## Search among films that contain osmium for a wanted density of states near the Fermi level

We searched 13 films that contain osmium for one with a density of states near the Fermi level of 0.47 states/eV per atom, within 0.03 states/eV per atom, calculating the density of states near the Fermi level of each candidate in turn with PBEsol in VASP 6.6.1. Earlier calculations had given the mean nearest-neighbour distance for every candidate. The values were as follows.

```json
[
  {"candidate": "LaOs2Si2(100)", "crystal structure": "I4/mmm", "film": "8.4 Å", "mean nearest-neighbour distance (Å)": 2.522},
  {"candidate": "LuOs2Si2(100)", "crystal structure": "I4/mmm", "film": "8.2 Å", "mean nearest-neighbour distance (Å)": 2.497},
  {"candidate": "OsB2(100)", "crystal structure": "Pmmn", "film": "8.6 Å", "mean nearest-neighbour distance (Å)": 1.890},
  {"candidate": "HfOs(110)", "crystal structure": "CsCl type", "film": "11.4 Å", "mean nearest-neighbour distance (Å)": 2.734},
  {"candidate": "Os3Sb4P2(100)", "crystal structure": "–", "film": "9 Å, P at the surface", "mean nearest-neighbour distance (Å)": 2.421},
  {"candidate": "BeOs2Si(110)", "crystal structure": "–", "film": "8 Å, Be at the surface", "mean nearest-neighbour distance (Å)": 2.446},
  {"candidate": "LiOsO3(11-20)", "crystal structure": "R3c", "film": "7.6 Å", "mean nearest-neighbour distance (Å)": 1.870},
  {"candidate": "BeOs4Si2Ge(110)", "crystal structure": "–", "film": "8 Å, Ge at the surface", "mean nearest-neighbour distance (Å)": 2.448},
  {"candidate": "BeCdOs4Si2(110)", "crystal structure": "–", "film": "8 Å, Cd at the surface", "mean nearest-neighbour distance (Å)": 2.473},
  {"candidate": "ZrOs2(10-10)", "crystal structure": "P6_3/mmc", "film": "4.5 Å", "mean nearest-neighbour distance (Å)": 2.624},
  {"candidate": "OsO2(001)", "crystal structure": "rutile", "film": "8.0 Å", "mean nearest-neighbour distance (Å)": 1.903},
  {"candidate": "Os3Sb4As2(100)", "crystal structure": "–", "film": "9 Å, As at the surface", "mean nearest-neighbour distance (Å)": 2.479},
  {"candidate": "YOs2(10-10)", "crystal structure": "P6_3/mmc", "film": "13.6 Å", "mean nearest-neighbour distance (Å)": 2.678}
]
```

Previous results for films that contain osmium pointed to a higher density of states near the Fermi level in those with a larger mean nearest-neighbour distance, and this served as the guide for the search.

First, BeOs4Si2Ge(110) was calculated, giving a density of states near the Fermi level of 0.56 states/eV per atom. Because the last result was too high, Os3Sb4P2(100), with a smaller mean nearest-neighbour distance of 2.421 Å, was calculated next and gave 0.55 states/eV per atom. Since the value was too high, the next candidate had a smaller mean nearest-neighbour distance. This was OsO2(001), with a mean nearest-neighbour distance of 1.903 Å, and it gave 0.46 states/eV per atom. This was the crystal we had been looking for, and the search ended there.